The goal is a volume per atom of 15.86 Å³ for HfNb3Si4 (Pm), within 0.01 Å³. We vary the strain along [100] under uniaxial stress and calculate with PBE in GPAW 26.7.0. Calculations are available only at -1.2, 0, +1.2 and +2.4 %.

At 0 %, the result is 15.94 Å³. The current result is too high. It is known that stretching a crystal usually gives it more volume. The search therefore moves to -1.2 %, which gives 15.86 Å³. This value is close enough to 15.86 Å³. The search is complete after two runs.